### Finding the biaxial strain in the (100) plane that gives Ag2AuBi2 (Cmce) the wanted density

The aim is to locate the biaxial strain in the (100) plane for which Ag2AuBi2 (Cmce) has a density of 12.405 g/cm³, accurate to 0.020 g/cm³, and UPET calculations at the PET-OMAD-S level serve this purpose. Only the settings -2.4, -1.2, 0, +1.2 and +2.4 % are accessible to the calculations, which restricts the comparison to these points.

The first run, at +1.2 %, gives 12.184 g/cm³. The result so far was too low, and since stretching a crystal usually lowers its density, the next run used 0 %, which gave 12.285 g/cm³.

A straight line through the last two runs reaches the target at about -1.4 %, and the nearest available setting, -1.2 %, gives 12.408 g/cm³. This lies within the tolerance, and the search ended there.

All of the runs mentioned in this section appear in the table below, listed in the order they were performed.

```
strain (%)	density (g/cm³)
1.2	12.184
0	12.285
-1.2	12.408
```